For MnFe2Co (P2/m), we search for the share of Fe replaced by Ni that brings the lattice parameter b to 4.0228 Å within 0.0005 Å. Each run is a MACE-MPA-0 calculation in MACE 0.3.16. Keep in mind that calculations can be run only at 0, 6.25, 12.5 and 25 %, so the answer has to be one of these settings.

Our starting point is 25 %, which gives 4.0291 Å. Because the first run already sat at the end of the range and came out too high, every remaining setting lies on one side of it. We therefore continued with 6.25 % and obtained 4.0208 Å. A linear estimate from the last two runs puts the target near 10.8 %. We run at 12.5 %, the closest setting available, and get 4.0227 Å. That is close enough to the target of 4.0228 Å, and the search stops after three runs.